The task here is to pick out, from 12 crystals of space group P-4m2 that contain lead, one with a maximum zone-centre phonon frequency without LO shift of 352.68 cm⁻¹ to within 9.00 cm⁻¹. The maximum zone-centre phonon frequency without LO shift is calculated one crystal after another, using PBEsol in VASP. The table lists the volume per atom of each candidate, known from previous calculations.

| candidate | volume per atom (Å³) |
|---|---|
| ZnPbSe2 | 29.6 |
| Pb2SeS | 36.9 |
| Ge2SnPb | 30.0 |
| SiGe2Pb | 25.8 |
| SiSn2Pb | 32.0 |
| CdPbTe2 | 40.1 |
| CdPbS2 | 29.5 |
| ZnPbP2 | 23.5 |
| HgPbS2 | 29.9 |
| GeSn2Pb | 33.1 |
| GePb2C | 24.7 |
| Pb2TeSe | 42.6 |

For crystals of space group P-4m2 that contain lead, previous results show the maximum zone-centre phonon frequency without LO shift is mostly lower where the volume per atom is larger. We use this to pick the next candidate.

1. Candidate 1 is HgPbS2, with a maximum zone-centre phonon frequency without LO shift of 251.76 cm⁻¹.
2. The result is below the target, so the next candidate should have a smaller volume per atom. GePb2C has 24.7 Å³ and comes out at 429.25 cm⁻¹.
3. A straight line through the last two results puts the target at a volume per atom of about 26.9 Å³. Among the remaining candidates, SiGe2Pb comes nearest, at 25.8 Å³. It gives 347.82 cm⁻¹.

That matches the target of 352.68 cm⁻¹, and the search is done after three runs.